Searching films that contain carbon for a chosen electron affinity

We look for a crystal among 11 films that contain carbon with an electron affinity of 3.40 eV. A deviation of up to 0.08 eV is accepted. Each candidate is calculated separately with GPAW at the LDA level. The geometries come from an earlier relaxation with PBE. For each candidate, the band gap is known from earlier calculations. The table lists these values.

```
candidate          crystal structure                    film  band gap (eV)
Si5PbC6(10-10)                  P31m                  14.4 Å           1.54
Si2GeC(11-20)                    R3m                   3.4 Å           0.57
CaCN2(11-20)                    R-3m                   9.3 Å           2.74
Al2CS(11-20)                     R3m                  13.8 Å           0.81
Si2SnC3(100)                    Imm2                   9.7 Å           0.29
CO2(100)                    P4_12_12                   8.2 Å           4.88
Si3GeSn2C4(11-20)               P3m1                   3.4 Å           0.83
SnGeSiC(11-20)                  P3m1                   3.7 Å           0.73
LiBC5(010)                         –  12 Å, C at the surface           0.25
Si4GeC(010)                       Cm                   3.6 Å           0.82
SnC(110)                 zinc blende         9.0 Å, H-capped           1.71
```

We pick candidates using earlier results for films that contain carbon. In that group, a larger band gap mostly means a smaller electron affinity. First up is Si2SnC3(100), with an electron affinity of 5.10 eV. Since the value is too high, we look for a larger band gap. CaCN2(11-20) has 2.74 eV. It gives 1.90 eV. The last two results suggest, by a straight line, a band gap of about 1.59 eV. Among those left, Si5PbC6(10-10) is nearest with 1.54 eV. It yields 4.59 eV. A linear estimate from the last two points suggests a band gap near 2.07 eV. The closest remaining crystal is SnC(110), at 1.71 eV. The result is 2.98 eV. Status: finished, no crystal found. From the results and the search rule, the wanted crystal would need a band gap from 1.54 eV to 1.71 eV. No remaining candidate has a band gap in that span. The closest value was the one for SnC(110), at 2.98 eV.